In this exercise, the density of 8 crystals of space group Pmm2 that contain nitrogen is calculated one at a time with PBE in VASP until one comes within 0.3 g/cm³ of 7.5 g/cm³.

Below, the known mean atomic mass of each candidate is listed:

```
candidate    mean atomic mass (u)
TiWCN                        64.4
B4As3N                       35.3
B4P3N                        18.8
YSc2AlGa2N6                  35.8
B4Sb3N                       52.8
TaWCN                        97.7
Al2InBN4                     29.5
WMoN2                        77.0
```

The choice is guided by earlier results for crystals of space group Pmm2 that contain nitrogen, where a higher density is mostly found together with a higher mean atomic mass.

We start with B4P3N. Its density comes out as 3.0 g/cm³. Since the result is too low, we pick a crystal with a higher mean atomic mass, namely YSc2AlGa2N6 (35.8 u), and get 5.3 g/cm³. A straight line through the last two results puts the target at a mean atomic mass of about 52.1 u. Among the candidates left, B4Sb3N comes nearest (52.8 u), and it gives 5.8 g/cm³. The result is too low, so the search moves to a higher mean atomic mass. For TiWCN, with 64.4 u, the value is 10.3 g/cm³. After four runs, the search stops without a match. The results so far and the rule behind the search say that the wanted crystal should have a mean atomic mass between 52.8 u and 64.4 u. None of the untried candidates falls in that range. The closest result was that of B4Sb3N, with 5.8 g/cm³.